Search over biaxial strain in the (10-10) plane for a chosen density of AlAs (wurtzite)

Search over biaxial strain in the (10-10) plane for AlAs (wurtzite): the density should come to 3.626 g/cm³ within 0.009 g/cm³. Calculations: r2SCAN, GPAW. Runs are limited to 0, +1.2, +2.4 and +3.6 %.

At +2.4 % the calculation gives 3.565 g/cm³. Current value: too low. It is known that stretching a crystal usually lowers its density. This points to 0 % as the next setting, and it gives 3.686 g/cm³.

From a linear estimate, the target lies at about +1.2 %. Running the nearest setting, +1.2 %: 3.626 g/cm³. That lies close enough to the target of 3.626 g/cm³, and the search stops here after three runs.